### Finding the biaxial strain in the (0001) plane that gives MnFe3Co2 (P-3m1) a chosen mean nearest-neighbour distance

At which biaxial strain in the (0001) plane does the mean nearest-neighbour distance of MnFe3Co2 (P-3m1) reach 2.4362 Å, within 0.0007 Å? PET-OMat-S calculations in UPET answer this. Only 0, +0.5, +1 and +1.5 % are available as settings for the runs.

We start at +1 % and obtain 2.4272 Å. This falls short of the target, and one point cannot tell the direction. A second run at +1.5 % gives 2.4218 Å.

The linear estimate from the last two runs points to about +0.17 %. We run at 0 %, the closest available setting, and obtain 2.4358 Å. The result meets the target 2.4362 Å within the tolerance, and we stop here after three runs.

The table lists every run described above, in the order in which we make them.

| strain (%) | mean nearest-neighbour distance (Å) |
|---|---|
| 1 | 2.4272 |
| 1.5 | 2.4218 |
| 0 | 2.4358 |